At which share of Se replaced by S does the lattice parameter c of Zn4TeSe3 (Amm2) come to 11.346 Å, within 0.020 Å? I tried to answer this with Stillinger-Weber calculations in LAMMPS 22 Jul 2025. I could only run the calculations at 0, 33.3, 66.7 and 100 %, so the answer has to come from those settings.

At 33.3 %, the result is 11.468 Å. Since the value is too high and one run cannot show the direction, I added a run at 0 %. It gives 11.601 Å.

Drawing a straight line through the last two results, I expect the target near 64 %. I ran the closest available setting, 66.7 %, and got 11.343 Å. Since this is within the tolerance, there was no need for another run.

For completeness, here are all the runs described above, in the order I made them.

| share replaced (%) | c (Å) |
|---|---|
| 33.3 | 11.468 |
| 0 | 11.601 |
| 66.7 | 11.343 |